# Picking a crystal by its maximum zone-centre phonon frequency without LO shift among crystals that contain zirconium

Out of 9 crystals that contain zirconium, we want the one with a maximum zone-centre phonon frequency without LO shift of 631.9 cm⁻¹, give or take 20.0 cm⁻¹. Each candidate gets its own SevenNet-l3i5 run in SevenNet 0.13.0. Here is what earlier calculations give for the volume per atom of each candidate.

```
candidate  structure  volume per atom (Å³)
Zr3C          P6_322                  19.3
Zr3P4          I-43d                  17.6
Zr2HfNbO8       Amm2                  11.5
ZrRuPb2O6       I4mm                  13.7
ZrNbC2        P4/nmm                  12.3
BaZrAl2S6      I-42m                  20.4
Sr2ZrRuO6       Pmna                  13.5
SrZrNi4P4       C2/m                  14.3
Zr3InN4        Pm-3m                  12.6
```

Earlier results for crystals that contain zirconium show a pattern. Those with a larger volume per atom mostly have a lower maximum zone-centre phonon frequency without LO shift. We use that to pick the next candidate.

1. For Zr3P4, the maximum zone-centre phonon frequency without LO shift is 296.5 cm⁻¹. That's our starting point.
2. The value is too low, so we move to a smaller volume per atom. We take Zr3InN4 (12.6 Å³) and get 412.2 cm⁻¹.
3. Too low. So next we want a smaller volume per atom. That's Zr2HfNbO8, at 11.5 Å³. It gives 648.9 cm⁻¹.

That is within the tolerance of the target. So we have found it, after three runs.